At which biaxial strain in the (001) plane does the minimum direct gap of PbTiO3 (Amm2) reach 2.721 eV, within 0.008 eV? Calculations with PBE in FLEUR answer this. Runs are possible at -2, -1, 0, +1 and +2 %, and not at any setting in between.

At 0 %, the first run yields 2.633 eV. This lies below the target. To see which way the value moves, a second run is made at +2 %, which gives 2.574 eV.

Drawing a straight line through the two latest points puts the target at roughly -3.0 %. At -2 %, the nearest available setting, the result is 2.725 eV. Since this falls within the tolerance, the search is complete after three runs.